We want the lattice parameter a of BePbAs2 (R3m) to be 3.8525 Å, give or take 0.0070 Å. The setting we change is the share of As replaced by P. Each run is a PET-OMAD-S calculation in UPET 0.3.1. Keep the available settings in mind. They are 0, 25, 50, 75 and 100 %, and nothing in between.

We start at 50 %. The result is 3.8877 Å.

This is above the target. One point alone shows no direction, so we add a run at 0 %. It gives 3.9859 Å.

A straight line through the last two points meets the target at roughly 68 %. So we try 75 % next. The result is 3.8690 Å.

We moved in the right direction but fell short. So we go on to 100 %. It gives 3.8484 Å.

The search ends here, after four runs, since this result meets the target within the tolerance.